So, for Sc2O3 (R3m), we're looking for the strain along [11-20] under uniaxial stress where the transverse strain comes out at -0.51 %, within 0.10 %. Each run is a rigid-ion Morse calculation in LAMMPS. Here the choice is fixed in advance: a run is possible at -2.4, -1.2, +1.2 and +2.4 % and at no other setting.

The first run, at +2.4 %, gives -0.99 %. Here is the reasoning. The value is too low, and a crystal that is stretched in one direction usually shrinks across it. Following that, we pick +1.2 % and get -0.51 %. Here the result is inside the tolerance, and the search is done after two runs.